Mg3Zn4CdO8 (Pm): strain along [001] under uniaxial stress required for a specified volume per atom

Calculations with SevenNet-l3i5 in SevenNet are used to find the strain along [001] under uniaxial stress at which Mg3Zn4CdO8 (Pm) has a volume per atom of 12.78 Å³, within 0.01 Å³. The workflow accepts -2, -1, 0, +1 and +2 % as settings and no others.

A first calculation at 0 % gives 12.88 Å³. The current value is too high. Since stretching a crystal usually gives it more volume, the next run uses -1 %, which gives 12.84 Å³.

From the last two runs, a linear estimate places the target at about -2.5 %. At -2 %, the nearest setting available, the result is 12.79 Å³. This value is close enough to the target, and the search stops here.

All runs from the steps above are collected in the following table in chronological order.

```
strain (%)  volume per atom (Å³)
0                          12.88
-1                         12.84
-2                         12.79
```